At what strain along [0001] under uniaxial stress does the band gap of NaNbO3 (R3m) come to 2.518 eV, within 0.006 eV? This is answered by calculations with PBEsol, carried out in Quantum ESPRESSO 7.5. The data set contains runs for -0.8, 0, +0.8 and +1.6 %, and for no other settings.

A first run is made at -0.8 %. It gives 2.444 eV. The first run used a setting at one end of the available range, and its value came out too low. Only settings on one side of it remain, so the next run uses +0.8 %. It gives 2.499 eV. A straight line through the last two runs reaches the target at about +1.35 %. The nearest available setting is +1.6 %, which gives 2.528 eV. The search ends without a match. Of the available settings, +0.8 % and +1.6 % are neighbours, and their results fall on either side of 2.518 eV. Neither lies within the tolerance. The nearer one is +1.6 %, at 2.528 eV. Interpolating linearly between them gives about +1.32 % for the target.